At which pressure does the volume per atom of GaIn6SbAs6 (R3m) come to 29.7 Å³, within 0.1 Å³? This is found out here by a series of calculations with MACE-MPA-0, carried out in MACE 0.3.16. Calculations can be run only at the following settings: 0, 0.5, 1 and 1.5 GPa.

To begin with, a calculation is made at 1.5 GPa. It gives 28.9 Å³. A value that is too low has been obtained. As pressure lowers the volume per atom, the next run is made at 1 GPa. This run yields 29.2 Å³. A straight line through the last two runs reaches the target at about 0.17 GPa. The nearest setting available is 0 GPa, where 29.7 Å³ is obtained. The result is close enough to the target, 29.7 Å³, and no further runs are needed. In total, three runs were made.